Goal: a strain normal to the plane of 1.056 % for TiPtMo2S8 (P3m1), within 0.100 %, by choosing the biaxial strain in the (0001) plane. Method: PBE+D3(BJ), run in VASP 6.6.1. Runs are available only at -2, -1, +1 and +2 %.

At +1 %, the first run yields −0.503 %. So far the value is too low. We know that a crystal that is stretched in a plane usually gets thinner across it. The search therefore moves to −2 %. The result is 0.989 %. The result is close enough to 1.056 %. The search is complete after two runs.